### Adjusting thickness of a film with (001) faces to obtain a given mean nearest-neighbour distance for SnS2 (Fd-3m)

Calculations with PET-MAD-S 1.6, run in UPET 0.3.1, are used to locate the thickness of a film with (001) faces at which the mean nearest-neighbour distance of SnS2 (Fd-3m) comes to 2.5244 Å, with a tolerance of 0.0030 Å. Calculations are available at 5.3, 7.9, 10.6 and 13.2 Å and at no other settings.

The first run, at 5.3 Å, gives 2.4737 Å. The first run was placed at one end of the range of settings, and its result came out too low. Only settings on one side are left to try, so the search moves to 7.9 Å, which gives 2.5168 Å. That step was in the right direction, though too short. Going on to 13.2 Å gives 2.5344 Å. Bracketed by the runs at 7.9 Å and 13.2 Å, the target is to be sought between these settings. A run at 10.6 Å gives 2.5246 Å. Here the result agrees with the target of 2.5244 Å to within the tolerance, and the search closes after four runs.

Each of the runs discussed so far appears in the table that follows, arranged in order of execution.

```
thickness (Å)  mean nearest-neighbour distance (Å)
5.3                                         2.4737
7.9                                         2.5168
13.2                                        2.5344
10.6                                        2.5246
```